## Finding the biaxial strain in the (0001) plane that gives Sc2GaIn2N5 (R3m) a chosen band gap

We want to know at which biaxial strain in the (0001) plane the band gap of Sc2GaIn2N5 (R3m) reaches 0.918 eV, within 0.008 eV. We answer this with PBEsol calculations in VASP 6.6.1. Runs are available at -1, -0.5, 0, +0.5 and +1 % and at no other settings.

We begin at 0 % and obtain 0.934 eV. That is above the target. To learn which way to go we need a second point, and at -0.5 % the result is 0.896 eV. Since -0.5 % and 0 % are neighbours among the available settings and the target of 0.918 eV lies between their results, there is nothing further to try. Neither result is within the tolerance. The nearer one belongs to 0 %, at 0.934 eV. Interpolating linearly between them, the target would be met at roughly -0.21 %.